One of 10 crystals that contain gallium is to be identified whose Young's modulus comes to 87 GPa, within 2 GPa. The candidates are calculated in turn with r2SCAN in the unnamed code.

The following table lists the candidates together with their formation energy, taken from earlier calculations.

<table>
<tr><th>candidate</th><th>structure</th><th>formation energy (eV/atom)</th></tr>
<tr><td>YTiGa</td><td>P4/nmm</td><td>−0.4934</td></tr>
<tr><td>GaAlP2</td><td>P3m1</td><td>−0.6271</td></tr>
<tr><td>Ba2GaOsO6</td><td>Fm-3m</td><td>−2.2484</td></tr>
<tr><td>Ga3InSb2As2</td><td>Fmm2</td><td>−0.2960</td></tr>
<tr><td>Al2GaInSb4</td><td>Pmm2</td><td>−0.2444</td></tr>
<tr><td>LiGa2Rh</td><td>Heusler</td><td>−0.5786</td></tr>
<tr><td>AlGa3Bi3P</td><td>Pmm2</td><td>−0.0893</td></tr>
<tr><td>GaAlAs2</td><td>P-4m2</td><td>−0.5437</td></tr>
<tr><td>Al3Ga2InP6</td><td>P31m</td><td>−0.5998</td></tr>
<tr><td>Ga3InAs4</td><td>P3m1</td><td>−0.4019</td></tr>
</table>

Among crystals that contain gallium, a higher formation energy has mostly gone with a lower Young's modulus in earlier results, and the choice is made accordingly.

1. GaAlAs2 is calculated first and gives 115 GPa.
2. Since the value is too high, the search moves to a higher formation energy and takes Al2GaInSb4 (−0.2444 eV/atom), which yields 76 GPa.
3. Joining the two most recent results by a straight line indicates a formation energy of about −0.3288 eV/atom. Among those left, Ga3InSb2As2 (−0.2960 eV/atom) lies nearest and gives 86 GPa.

The target is met by Ga3InSb2As2, whose result is 86 GPa. In all, three runs were required.